Target: a Debye temperature of 194.86 K, within 10.00 K. Candidates: 10 crystals of space group Pm. Each is calculated in turn with PBEsol in the unnamed plane-wave code.

Earlier calculations give the mean nearest-neighbour distance of each candidate:

| candidate | mean nearest-neighbour distance (Å) |
|---|---|
| Al2Ga4As3P3 | 2.38 |
| WMoSn2O10 | 1.85 |
| Ga3AlN4 | 1.92 |
| CsKAg4IBrCl4 | 2.72 |
| ScIn3N4 | 2.12 |
| Al4Ga2Sb3P3 | 2.45 |
| LaScBr4Cl2 | 2.78 |
| Ba4Cl5F3 | 2.79 |
| La3YO6 | 2.33 |
| Al2GaInP4 | 2.38 |

For crystals of space group Pm, earlier results link a larger mean nearest-neighbour distance to a lower Debye temperature in most cases, which helps pick the next candidate.

First: Ga3AlN4. Result: 664.73 K. Since the value is too high, Ba4Cl5F3 is tried next for its larger mean nearest-neighbour distance of 2.79 Å. It gives 187.05 K. This crystal meets the target of 194.86 K, and the search ends after two runs.